Task: tune the biaxial strain in the (001) plane until Mn3Ni2AgP3 (Amm2) has a volume per atom of 11.867 Å³, within 0.010 Å³. All runs are PBEsol in Quantum ESPRESSO 7.5. The available settings are limited to -1.6, -0.8, 0, +0.8 and +1.6 %, and the answer must be sought among these.

The first run, at 0 %, gives 11.981 Å³. −1.6 % is the next setting to try, since the current value is too high and stretching a crystal usually gives it more volume. It comes out at 11.867 Å³. That matches 11.867 Å³ within the tolerance. Search finished.